Which of the crystals that contain strontium has the wanted mean nearest-neighbour distance

We want to find, among 13 crystals that contain strontium, a crystal whose mean nearest-neighbour distance is 3.35 Å, allowing 0.05 Å. The mean nearest-neighbour distance is calculated for one candidate after another with PBE in the unnamed code. The following table shows the mean atomic mass, which is known for every candidate.

```
candidate    structure  mean atomic mass (u)
Sr2MgIrO6        Fm-3m                  48.8
KSrAl2Au2           Cm                  95.8
Sr3MgNb2O9       P-3m1                  41.1
SrTi2PbO6       P4/mmm                  48.7
NaSrHg2        Heusler                 127.9
SrCd2P2          P-3m1                  74.9
SrCa3Hg2Sn2      P-4m2                 105.8
BaSrTi2O6       P4/mmm                  41.7
BaSrHfTiO6        Pmmm                  54.7
SrTiN2           P-6m2                  40.9
SrLaPd4Ge4      P4/mmm                  94.3
SrCaAg4O4           C2                  62.3
KSrLaTeO6        F-43m                  48.9
```

Earlier results for crystals that contain strontium show that those with a higher mean atomic mass mostly have a larger mean nearest-neighbour distance, and this guides the choice.

The search begins with SrCd2P2, whose mean nearest-neighbour distance turns out to be 2.75 Å.

We are below the target, so we move to a higher mean atomic mass and take SrCa3Hg2Sn2 (105.8 u). The result is 3.35 Å.

So this is the crystal in question, and no further candidates need to be checked.